One of 14 crystals that contain tantalum is to be found whose density is 15.4 g/cm³, to within 0.4 g/cm³. PBEsol calculations in VASP treat one candidate at a time.

Each candidate's mean atomic mass, known in advance, is given below.

```
candidate            mean atomic mass (u)
Na2TaNbO6 (C2)                         42
Ta2Al3Ni (R-3m)                        84
TaSi2Ge2C (Imm2)                       66
TaWO4 (I4_1md)                         71
Li2TaVSe6 (R3)                         72
TaW2Mo2 (Cm)                          148
Zr3Ta3Mo2Si4 (Amm2)                    93
TaSb2 (C2/m)                          141
TaWMoN3 (P3m1)                         84
ZrTa6C7 (C2/m)                         90
TaAlOs2 (Heusler)                     147
TaMoC2 (Pmm2)                          75
TaCrN2 (R-3m)                          65
TiTa3Nb2C3 (Cm)                        90
```

Guide: among crystals that contain tantalum, earlier results link a higher mean atomic mass with a higher density in most cases.

The first candidate is TaCrN2. Its density comes out as 11.5 g/cm³.

The value falls short of the target, so the choice moves to a higher mean atomic mass. Zr3Ta3Mo2Si4 (93 u) gives 9.5 g/cm³.

Zr3Ta3Mo2Si4 does not follow the guide, as its result moved away from the target. So more than mean atomic mass matters, and the search continues. To raise the result, the next crystal has a higher mean atomic mass: TaW2Mo2, 148 u, giving 15.5 g/cm³.

This crystal meets the target 15.4 g/cm³, and the search ends.